Calculations with PBE+D3(BJ) in VASP 6.6.1 are carried out on 10 crystals of space group P6_3mc that contain sulfur, one at a time, to find one with an effective electron mass of 0.355 mₑ, within 0.010 mₑ. The following table gives the band gap of each candidate, taken from previous calculations.

| candidate | band gap (eV) |
|---|---|
| AlS | 1.4 |
| SnS2 | 1.1 |
| MgS | 3.6 |
| Al2SeS | 1.2 |
| GaInSeS | 0.6 |
| GaS | 1.5 |
| In2SeS | 0.6 |
| GaInS2 | 1.0 |
| InS | 0.8 |
| WSeS | 0.8 |

Earlier results for crystals of space group P6_3mc that contain sulfur show that those with a larger band gap mostly have a larger effective electron mass. This relation is used to guide the choice of candidates. The search begins with GaInSeS. Its effective electron mass is calculated to be 0.123 mₑ. The value lies below the target. The search therefore moves to AlS, whose band gap of 1.4 eV is larger, and obtains 0.575 mₑ. From the last two results, a linear estimate indicates a band gap of approximately 1.0 eV. The next candidate is therefore GaInS2 (1.0 eV), with the result 0.163 mₑ. On a linear estimate from the last two results, the target corresponds to a band gap of about 1.2 eV. The candidate nearest to this is Al2SeS, at 1.2 eV, and the calculation gives 0.492 mₑ. The straight line through the two latest results reaches the target at a band gap near 1.1 eV. SnS2, whose band gap of 1.1 eV is the closest among those left, gives 0.362 mₑ. This crystal meets the criterion, and no further candidates need to be examined.